## Films that contain indium with a specified band gap

The task is to find, among 15 films that contain indium, one with a band gap within 0.060 eV of 0.979 eV. Each candidate requires a separate PBE calculation in GPAW 26.7.0. The mean nearest-neighbour distance of each candidate is known from earlier calculations and is listed below.

| candidate | crystal structure | film | mean nearest-neighbour distance (Å) |
|---|---|---|---|
| In2AsN(100) | Pmn2_1 | 3.9 Å | 2.203 |
| Ga2InAs3(11-20) | P3m1 | 8.4 Å | 2.510 |
| InTe(001) | rock salt | 9.4 Å | 3.111 |
| In2BiSb(100) | – | 10 Å, Sb at the surface | 3.094 |
| AlIn5N6(10-10) | P31m | 5.3 Å | 2.030 |
| InAlN2(11-20) | P3m1 | 8.3 Å | 1.933 |
| AlInCu6(111) | – | 8 Å, In at the surface | 2.592 |
| Al2InP3(11-20) | P3m1 | 4.0 Å | 2.346 |
| Ga2In3As5(010) | Cm | 8.5 Å | 2.554 |
| LiInAgGe(110) | – | 9 Å, In at the surface | 2.850 |
| InP(110) | rock salt | 9.8 Å | 2.684 |
| GaInAs2(010) | Cm | 6.3 Å | 2.538 |
| InCuO2(10-10) | R-3m | 3.9 Å | 1.880 |
| InSe(110) | rock salt | 8.4 Å | 2.835 |
| In2Ge2O7(110) | C2/m | 5.3 Å | 1.852 |

The choice is guided by earlier results for films that contain indium, in which a larger mean nearest-neighbour distance was mostly accompanied by a smaller band gap.

Starting with In2AsN(100), the calculated band gap is 1.457 eV. Too high. Next: Ga2InAs3(11-20), with a larger mean nearest-neighbour distance (2.510 Å). Result: 0.994 eV. With this result the crystal matches the target of 0.979 eV within the tolerance, and the search stops.